# Tuning W4TeS7 (Cm) to a chosen minimum direct gap by varying the strain along [100] under uniaxial stress

Using tblite 0.8.0 with GFN1-xTB, we search for the strain along [100] under uniaxial stress at which W4TeS7 (Cm) has a minimum direct gap of 1.917 eV, to within 0.005 eV. Runs can be done at -1.6, -0.8, 0, +0.8 and +1.6 %, but not at any setting in between or beyond.

We start at 0 % and get 1.878 eV. That is too low, and one run does not show which way to go, so a second run is made at −1.6 %. It gives 1.811 eV. A straight line through the last two runs reaches the target at about +0.93 %. The nearest available setting is +0.8 %, which gives 1.895 eV. Drawing a straight line through the last two points puts the target near +1.43 %, so we run at +1.6 %, the closest setting available, and get 1.918 eV. This result is close enough, so no further runs are needed.